### Shear strain between [100] and [001] needed for a given mean nearest-neighbour distance of MnCoNi6 (P4/mmm)

The question is at which shear strain between [100] and [001] the mean nearest-neighbour distance of MnCoNi6 (P4/mmm) reaches 2.4459 Å, within 0.0020 Å. Calculations with MACE-MPA-0 in MACE 0.3.16 answer it. Runs are available only at 0, +1.5, +3 and +4.5 %.

The first setting is 0 %. It gives 2.4869 Å. The starting setting was the most extreme one available. Its value exceeded the target. Settings on the far side do not exist, so the search moved the other way. With +3 %, the value is 2.4633 Å. A straight line through the last two runs reaches the target at about +5.2 %. The nearest available setting is +4.5 %. It gives 2.4463 Å. The search finished after three runs. The last result is within the tolerance.